We want the biaxial strain in the (0001) plane at which PdTe (NiAs type) has a density of 9.17 g/cm³, within 0.01 g/cm³. To find it, runs are made with PBEsol in VASP 6.6.1. Only the settings -0.75, 0, +0.75 and +1.5 % are available for calculation.

The first run, at 0 %, gives 9.24 g/cm³.

The value so far is too high. Since stretching a crystal usually lowers its density, the next setting to try is +0.75 %, which gives 9.17 g/cm³. This is within the tolerance of the target, and the search is complete.